## A search among crystals of space group P3m1 for a given transverse speed of sound: progress report

We are looking for a crystal among 10 crystals of space group P3m1 whose transverse speed of sound is 2.92 km/s, to within 0.10 km/s. Each candidate is calculated with r2SCAN+D3(BJ) in the unnamed code, one after the other. Below are the values of mean nearest-neighbour distance for all candidates, as obtained in earlier calculations.

```
candidate     mean nearest-neighbour distance (Å)
AlInSbAs                                    2.551
YScInN3                                     2.311
PdTeSe                                      2.609
YScAlN3                                     2.211
ScGaN2                                      1.980
MgGeN2                                      1.866
ScInN2                                      2.112
YScGaN3                                     2.240
Mg4Hg2Te3Se3                                2.646
AlInAsP                                     2.467
```

Among crystals of space group P3m1, a larger mean nearest-neighbour distance has mostly gone together with a lower transverse speed of sound in earlier results. That trend helps decide which candidate to try next.

For the first candidate, ScGaN2, the result is 3.66 km/s. That is too high, so the next candidate should have a larger mean nearest-neighbour distance. We chose ScInN2, whose mean nearest-neighbour distance is 2.112 Å, and it gives 3.07 km/s. Drawing a straight line through the last two results, we expect the target at a mean nearest-neighbour distance of roughly 2.146 Å. YScAlN3, with 2.211 Å, is the nearest remaining candidate and gives 5.05 km/s. Against the rule of thumb, YScAlN3 takes us further from the target. Clearly the mean nearest-neighbour distance is not the only factor. Since the value is too high, we picked Mg4Hg2Te3Se3, which has a larger mean nearest-neighbour distance of 2.646 Å. The result is 1.60 km/s. A straight line through the last two results puts the target at a mean nearest-neighbour distance of about 2.480 Å. Of the remaining candidates, AlInAsP (2.467 Å) comes nearest, and it gives 2.95 km/s. This crystal is the one we were looking for, so the search stops here.